The search covers 9 crystals of four elements, looking for a formation energy of −0.677 eV/atom give or take 0.060 eV/atom. Each candidate is calculated in turn, with PBEsol in GPAW.

Earlier calculations give the mean nearest-neighbour distance of each candidate, as listed below.

| candidate | mean nearest-neighbour distance (Å) |
|---|---|
| ZrHfSiGe (Pmmm) | 2.73 |
| Sr2Hf2SiCl5 (Immm) | 2.66 |
| Lu2Co5RuB4 (Cmmm) | 2.19 |
| InCu2Au2Sn (I4mm) | 2.68 |
| TiTaIrMo (F-43m) | 2.71 |
| Ta2Nb3VN6 (P3m1) | 2.18 |
| TaBi2SbO8 (Cm) | 2.02 |
| In4AgAuSn4 (C2) | 2.84 |
| AlGaIn2S6 (Cm) | 2.39 |

In earlier results for crystals of four elements, the formation energy was mostly higher where the mean nearest-neighbour distance was larger. This rule, limited to crystals of four elements, informs the selection.

For Ta2Nb3VN6, the first candidate, the formation energy is −1.318 eV/atom. The result falls short. Choosing a larger mean nearest-neighbour distance leads to AlGaIn2S6 (2.39 Å), which gives −0.690 eV/atom. The crystal matches the target of −0.677 eV/atom, so no further crystals need checking.